## Finding a crystal of chosen maximum zone-centre phonon frequency without LO shift among crystals that contain germanium

Among 11 crystals that contain germanium, the task is to find a crystal whose maximum zone-centre phonon frequency without LO shift is 229 cm⁻¹ to within 30 cm⁻¹. The maximum zone-centre phonon frequency without LO shift is calculated with PBEsol, in VASP, candidate by candidate.

Below is the volume per atom of each candidate, taken from earlier calculations.

| candidate | volume per atom (Å³) |
|---|---|
| HfSiGe2O8 (Cmmm) | 9.75 |
| Ni2AgGe (Heusler) | 12.71 |
| Sc2GeSnO7 (Cm) | 13.32 |
| Cu2AgGe (Heusler) | 13.95 |
| SrScGeH (P-6m2) | 20.26 |
| ZnGeCS (Pmm2) | 15.41 |
| SiGe2 (I4_1/amd) | 21.72 |
| CaGe (Cmcm) | 24.03 |
| Si4GeSnN8 (Pm) | 11.62 |
| SiGe2SnO8 (C2/m) | 9.64 |
| SiGe (Pmma) | 21.28 |

The choice is guided by earlier results for crystals that contain germanium: where the volume per atom is larger, the maximum zone-centre phonon frequency without LO shift is mostly lower.

First comes ZnGeCS. Its maximum zone-centre phonon frequency without LO shift is 709 cm⁻¹.

As the value is above the target, CaGe is chosen next for its larger volume per atom of 24.03 Å³. It yields 223 cm⁻¹.

The search ends with this crystal, which meets the target after two runs.